The question: which of 12 crystals that contain cadmium has a band gap of 0.52 eV, within 0.10 eV? The band gap is calculated with PBEsol in Quantum ESPRESSO 7.5, for one candidate at a time. The structures were relaxed beforehand with PBE.

The known values of mean atomic mass for the candidates are as follows.

| candidate | mean atomic mass (u) |
|---|---|
| Cd3Te2Se (Imm2) | 112 |
| ZnCdTe2 (R3m) | 108 |
| MnCdTe2 (R3m) | 106 |
| Zn2CdHgS4 (P3m1) | 72 |
| Li2CdSiO4 (C222_1) | 27 |
| Cd5Hg3SeS7 (R3m) | 92 |
| Al2CdGeO6 (R3) | 33 |
| CdPt2 (cubic Laves) | 168 |
| ZnCdSn2O6 (R3) | 51 |
| CdPbSeS (P6_3mc) | 108 |
| CrCdTe2 (R3m) | 105 |
| ZnCd3TeSeS2 (Pm) | 84 |

For crystals that contain cadmium, earlier results link mean atomic mass and band gap. Where the mean atomic mass is higher, the band gap is mostly smaller. That steers the search. Our first choice is MnCdTe2. The calculation gives 0.37 eV. Too low. The next candidate should have a lower mean atomic mass. We take CrCdTe2 (105 u), which gives 0.00 eV. Against the rule of thumb, CrCdTe2 takes us further from the target. The mean atomic mass is clearly not the only factor. We keep going. A lower mean atomic mass should bring the value up. So we try ZnCd3TeSeS2, at 84 u. The result is 0.00 eV. This is below the target. Next comes Zn2CdHgS4, whose mean atomic mass is lower: 72 u. It gives 0.50 eV. That is the crystal we wanted. It took four runs.